Screening crystals of space group Cc by Debye temperature

Which of 9 crystals of space group Cc has a Debye temperature of 507.39 K, within 6.00 K? We calculate the Debye temperature one candidate at a time with SevenNet-0+D3(BJ) in SevenNet. The table below lists the known mean atomic mass of each candidate.

```
candidate,mean atomic mass (u)
AlGaSbN3,43.41
ScAlGaN3,30.61
SiSnN2O,38.16
Li2SiGeO5,21.62
HfSiN2O,50.12
AlGaInN3,42.26
ZrSiN2O,32.66
TiSiN2O,23.99
Lu4NbGaO10,63.91
```

For crystals of space group Cc, earlier results link a higher mean atomic mass mostly to a lower Debye temperature. We pick candidates with this in mind.

The search begins with AlGaSbN3 and obtains 461.73 K.

The value lies below the target, so the next candidate has a lower mean atomic mass: ZrSiN2O at 32.66 u, giving 456.49 K.

The result for ZrSiN2O moves away from the target, against the rule of thumb, so the mean atomic mass is not all that counts. The search continues. We need a lower mean atomic mass and take TiSiN2O, with 23.99 u. It returns 511.15 K.

That matches the target 507.39 K within the tolerance, and the search stops at this crystal after three runs.